# Using thickness of a hydrogen-capped film with (001) faces to adjust the minimum direct gap of Si (diamond)

Calculations with PBEsol in the unnamed code are used to answer one question: at which thickness of a hydrogen-capped film with (001) faces does Si (diamond) reach a minimum direct gap of 1.40 eV, within 0.04 eV? Not every setting can be computed. The runs are limited to 5.4, 6.8, 8.2 and 9.5 Å.

At 6.8 Å, the starting point, the value comes out as 1.55 eV. The result is too high, but one point alone does not show the direction. A second run at 5.4 Å gives 1.93 eV. The last step went the wrong way. The next run is on the other side, at 8.2 Å, and gives 1.38 eV. The result lies within the tolerance, so no further runs are needed.